Target for this search: a transverse speed of sound of 3.726 km/s, within 0.200 km/s, among 16 crystals of the NiAs type. The candidates are calculated one by one with PBEsol in VASP. Earlier calculations provide the mean nearest-neighbour distance for every candidate, as given in the following table.

| candidate | mean nearest-neighbour distance (Å) |
|---|---|
| VAs | 2.4738 |
| CdSe | 2.8320 |
| LaI | 3.2670 |
| SrO | 2.5561 |
| CoCu | 2.4555 |
| AgPt | 2.7700 |
| AlRu | 2.5656 |
| CdS | 2.7185 |
| NbS | 2.4991 |
| NbSe | 2.6184 |
| AlRh | 2.5593 |
| VN | 2.0487 |
| AlN | 2.0381 |
| SiPb | 2.9122 |
| InSn | 3.0596 |
| WP | 2.4493 |

Previous results for crystals of the NiAs type point to an opposing tendency, namely that a larger mean nearest-neighbour distance mostly accompanies a lower transverse speed of sound. This informs the choice.

1. The first calculation, for AgPt, yielded 1.991 km/s.
2. The value lies below the target. The next calculation was for WP, which has a smaller mean nearest-neighbour distance (2.4493 Å), and the result was 3.588 km/s.

This identifies the crystal in question, and no further candidates were examined.